We want the band gap of SiGeO4 (P2_1/c) at 2.698 eV, within 0.006 eV, and need the strain along [100] under uniaxial stress that gets us there. Method: LDA, program: VASP 6.6.1. The structures used here were relaxed with PBE first. The available settings are limited to -1, -0.5, 0, +0.5 and +1 %, and the answer must be sought among these.

At 0 % the first run comes out at 2.752 eV. Above target. A second run at +0.5 % should show the direction. It gives 2.726 eV. The linear estimate says about +1.04 %. We ran the nearest available setting, +1 %, and got 2.701 eV. This falls within the tolerance of the target, and the search ends after three runs.